At which biaxial strain in the (010) plane does the density of states near the Fermi level of Ti5Nb (Pmmm) reach 1.806 states/eV per atom, within 0.020 states/eV per atom? This section answers the question with optB88-vdW calculations in SIESTA 5.4.2. Calculations are available only at -2.4, -1.2, 0, +1.2 and +2.4 %.

A first calculation at 0 % yields 1.764 states/eV per atom. A value below the target after one run leaves the direction open, so the next run is placed at +2.4 %. The result is 2.027 states/eV per atom.

Since the results at 0 % and +2.4 % bracket the target, +1.2 % is chosen next. The value there is 1.880 states/eV per atom. The search ends without a suitable setting. The target 1.806 states/eV per atom lies between the results for the neighbouring settings 0 % and +1.2 %, but neither falls within the tolerance. The closest is 0 %, with 1.764 states/eV per atom, and a straight line between the two results reaches the target at about +0.4 %.